## Search among point defects in crystals that contain phosphorus for a given change in volume per atom

One candidate at a time, AM05 calculations in SIESTA 5.4.2 give the change in volume per atom of 10 point defects in crystals that contain phosphorus, until one reaches 0.853 % within 0.200 %.

The table lists the distance to the site's neighbours of the candidates, taken from earlier calculations.

| candidate | crystal structure | defect | mean distance to neighbours (Å) |
|---|---|---|---|
| Al3PN2 | P3m1 | 8.33% Cd | 2.163 |
| Li4Zn4As3P | P-43m | In-doped, cell of 24 atoms | 2.679 |
| LaCo2P2 | I4/mmm | 25% Cl | 2.328 |
| Li2ZnCdP2 | R3m | Al-doped, +2% biaxial strain in the (0001) plane, cell of 24 atoms | 2.490 |
| LiFeP | P4/nmm | 12.5% Sb | 2.488 |
| Al3Ga2P5 | R3m | 25% Si | 2.303 |
| SrZn2P2 | P-3m1 | Cu-doped, cell of 30 atoms | 2.422 |
| Ga2AsP | R3m | 25% Si | 2.439 |
| AgPTeS | Cc | 25% As | 2.398 |
| CuSnPF | P4/mmm | 25% Ag | 2.402 |

Among point defects in crystals that contain phosphorus, a larger distance to the site's neighbours has mostly gone with a larger change in volume per atom in earlier results. The search uses this as a guide. First, LiFeP with 12.5% Sb is calculated: 3.604 %. This is too high, so a crystal with a smaller distance to the site's neighbours is next: LaCo2P2 with 25% Cl, at 2.328 Å. It gives 0.833 %. With the target of 0.853 % met within tolerance, this crystal ends the search. In total, two runs were made.